**Screening crystals of three elements for a specified minimum direct gap**

We look among 10 crystals of three elements for one whose minimum direct gap equals 0.9 eV to within 0.1 eV. Each candidate in turn receives an rSCAN calculation in GPAW 26.7.0. Before these calculations, we relax the crystal structures with rev-vdW-DF2.

Each candidate comes with a known mean atomic mass, listed here.

| candidate | mean atomic mass (u) |
|---|---|
| MoTeSe (P-6m2) | 101 |
| GeSnSe2 (Pmc2_1) | 87 |
| Ge2As2Te5 (P-3m1) | 104 |
| InB7N8 (Amm2) | 19 |
| Ga2PBr (R3m) | 63 |
| W3MoS8 (P-6m2) | 75 |
| Sn4Se7S (P3m1) | 88 |
| WMoTe4 (Pmma) | 132 |
| Al2PN (P-6m2) | 25 |
| AlSbO3 (P4mm) | 39 |

The choice of the next candidate follows a trend seen in earlier results for crystals of three elements: a higher mean atomic mass mostly comes with a smaller minimum direct gap. The search starts with InB7N8. Its minimum direct gap is 1.1 eV. We are above the target and move to AlSbO3, whose mean atomic mass of 39 u is higher. This gives 2.3 eV. The rule of thumb fails for AlSbO3, whose result lies further from the target. The mean atomic mass therefore does not determine everything, and we carry on. Since the result exceeds the target, the next candidate has a higher mean atomic mass. We take WMoTe4 (132 u) and find 0.9 eV. The crystal therefore satisfies the condition, and the search stops here.